At which biaxial strain in the (10-10) plane does the mean nearest-neighbour distance of InGaZnO4 (R3m) reach 1.9872 Å, within 0.0007 Å? We answer this with PBEsol calculations in Quantum ESPRESSO 7.5. Runs are possible only at -1, -0.5, 0, +0.5 and +1 %.

The search begins at -1 %, which gives 1.9734 Å. The current result is too low. It is known that stretching a crystal usually moves its atoms apart. This points to -0.5 %, which gives 1.9779 Å. A straight line through the last two runs reaches the target at about +0.53 %. The nearest available setting is +0.5 %. It gives 1.9849 Å. A linear estimate from the last two runs puts the target near +0.83 %. We run at +1 %, the closest setting, and get 1.9874 Å. That is close enough to 1.9872 Å. No further runs are needed.

Runs, in the order they were made:

```
strain (%)  mean nearest-neighbour distance (Å)
-1                                       1.9734
-0.5                                     1.9779
0.5                                      1.9849
1                                        1.9874
```